Among 9 crystals that contain titanium, a maximum zone-centre phonon frequency without LO shift of 624.92 cm⁻¹, within 20.00 cm⁻¹, is sought. Each candidate is calculated in turn with r2SCAN+rVV10 in the unnamed plane-wave code.

For each candidate, the mean nearest-neighbour distance from earlier calculations is:

| candidate | structure | mean nearest-neighbour distance (Å) |
|---|---|---|
| Sr2ZrTiO6 | Fm-3m | 2.1378 |
| TiSiS4 | P-4m2 | 2.2145 |
| TiN | rock salt | 2.1124 |
| TiSnS4 | P2/m | 2.4715 |
| TiS3 | P2_1/m | 2.2456 |
| Ti2ZnSn | Pmmm | 2.7725 |
| Ba2ZrTiO6 | Amm2 | 2.1259 |
| Mg2ZrTiO6 | P4/mmm | 2.1011 |
| ZrTiPb2O6 | Pmm2 | 2.0332 |

Earlier results for crystals that contain titanium show that a larger mean nearest-neighbour distance mostly goes with a lower maximum zone-centre phonon frequency without LO shift. This guides the choice of candidates.

First candidate: Mg2ZrTiO6. Its maximum zone-centre phonon frequency without LO shift comes out as 916.89 cm⁻¹. This is too high, so the next candidate has a larger mean nearest-neighbour distance: TiSnS4, with 2.4715 Å. It gives 360.41 cm⁻¹. Drawing a straight line through the two most recent results points to a mean nearest-neighbour distance of roughly 2.2954 Å. Among the candidates left, TiS3 lies closest, at 2.2456 Å, and its calculation returned 568.63 cm⁻¹. Following a linear estimate, the target should lie at a mean nearest-neighbour distance of about 2.1845 Å. No remaining crystal is closer to this than TiSiS4, at 2.2145 Å. Its result is 613.05 cm⁻¹. That is close enough to the target, and this crystal is the one looked for.